For ZrHfGe2O8 (I-4), we search for the biaxial strain in the (100) plane that gives a density of 6.83 g/cm³, within 0.01 g/cm³. Each run uses SevenNet-l3i5 in SevenNet. We can run the calculations only at 0, +0.75, +1.5 and +2.25 %.

The first run, at +0.75 %, gives 6.96 g/cm³.

The current value is too high. Physics tells us that stretching a crystal usually lowers its density. On that basis we pick +2.25 % next and get 6.84 g/cm³.

This meets the target of 6.83 g/cm³: +2.25 % gives 6.84 g/cm³, after two runs in all.